This search looks among 15 crystals that contain germanium for a minimum optical phonon frequency of 124.72 cm⁻¹, within 5.00 cm⁻¹, calculating one candidate at a time with r2SCAN in the unnamed code. Earlier calculations give the volume per atom for each candidate, as listed below.

| candidate | structure | volume per atom (Å³) |
|---|---|---|
| GeO2 | P4_12_12 | 14.7 |
| GeC | P6_3mc | 11.9 |
| Si3Ge2SnN8 | Cc | 12.0 |
| GeO2 | rutile | 9.3 |
| GeSn | P-6m2 | 29.1 |
| SiGe | P6_3mc | 21.3 |
| SiGe | P-6m2 | 21.4 |
| Li2GeF6 | P321 | 10.3 |
| SiGe2Sn3 | P3m1 | 28.2 |
| Si3Ge | R3m | 20.7 |
| ZrSi3Ge2N8 | Cc | 12.1 |
| HfSi3Ge2N8 | Cc | 12.1 |
| SiGe2C3 | P3m1 | 11.4 |
| SiGeO4 | I4_1md | 8.5 |
| SiGe2Pb3 | P3m1 | 31.3 |

In earlier results for crystals that contain germanium, crystals with a larger volume per atom mostly show a lower minimum optical phonon frequency, and the candidates are chosen accordingly.

1. The search begins with HfSi3Ge2N8, which gives 94.05 cm⁻¹.
2. SiGeO4 follows, as its volume per atom of 8.5 Å³ is smaller and the last result was too low. The result is 199.32 cm⁻¹.
3. The last two results, joined by a straight line, suggest a volume per atom near 11.1 Å³. Next is SiGe2C3 (11.4 Å³), the closest remaining, with 147.16 cm⁻¹.
4. Too high. Next comes Si3Ge2SnN8, whose volume per atom is larger at 12.0 Å³, and it gives 106.12 cm⁻¹.
5. Too low. Next comes GeC, whose volume per atom is smaller at 11.9 Å³, and it gives 122.37 cm⁻¹.

That value lies within the tolerance, and the search among crystals ends here after five runs.